**Debye temperature across crystals of space group Amm2: searching for a target value**

The question is which of 13 crystals of space group Amm2 has a Debye temperature of 211 K, within 10 K. The Debye temperature is calculated with SevenNet-0 in SevenNet, one candidate at a time. From earlier calculations we already know the mean nearest-neighbour distance of each candidate:

| candidate | mean nearest-neighbour distance (Å) |
|---|---|
| Hf5TaN6 | 2.25 |
| Ta3WMo2 | 2.74 |
| TaW3Mo2 | 2.72 |
| ZrHfTi6N8 | 2.14 |
| In4As3P | 2.62 |
| CsRbCu2O4 | 2.10 |
| Ga4As3P | 2.43 |
| Zr3HfS8 | 2.58 |
| YTaPt2 | 2.76 |
| MgSiSnO5 | 1.89 |
| Al4As3P | 2.43 |
| HfTaNbN3 | 2.25 |
| In4SbP3 | 2.61 |

A rule of thumb from earlier work on crystals of space group Amm2: where the mean nearest-neighbour distance is larger, the Debye temperature is mostly lower. This guides the choice here.

I started with ZrHfTi6N8, which gives 656 K. To bring the value down, the next candidate needs a larger mean nearest-neighbour distance. That is YTaPt2, with 2.76 Å, which gives 192 K. Drawing a straight line through the last two points, the target sits near a mean nearest-neighbour distance of 2.73 Å. The closest remaining crystal is TaW3Mo2, at 2.72 Å, which gives 194 K. We are below the target, so I chose In4SbP3, which has a smaller mean nearest-neighbour distance (2.61 Å). The calculation gives 206 K. So this crystal is the one, found after four runs.